# The mean nearest-neighbour distance of crystals that contain caesium: looking for a match

One at a time, 14 crystals that contain caesium are examined with r2SCAN in VASP to find a crystal whose mean nearest-neighbour distance comes to 2.1678 Å, within 0.0500 Å.

The mean atomic mass is already known for each candidate and is listed in the following table.

```
candidate,mean atomic mass (u)
CsCN (Amm2),53
Cs2KInI6 (Fm-3m),118
CsRbZrCl6 (F-43m),58
CsNa2ScF6 (I4/m),34
CsRbIn2Cl6 (F-43m),66
CsGeIBr2 (P4/mmm),98
CsGaO2 (Fd-3m),59
Cs3Sn2PbI9 (P-3m1),132
CsSnI2Cl (P4/mmm),108
CsInCl2 (Cmcm),80
CsSb (P2_12_12_1),127
CsKNb2O6 (P4/mmm),45
Cs6S2ICl (P-6m2),102
CsCaBr3 (P6_3/mmc),83
```

In crystals that contain caesium, as earlier calculations show, a higher mean atomic mass mostly coincides with a larger mean nearest-neighbour distance. The search takes this tendency as its guide.

1. The first candidate is CsGeIBr2, whose mean nearest-neighbour distance comes out as 3.0515 Å.
2. The last result lies above the target, which points to a crystal with a lower mean atomic mass. CsKNb2O6, at 45 u, produces 2.1949 Å.

This crystal is therefore the one sought, and the search ends here.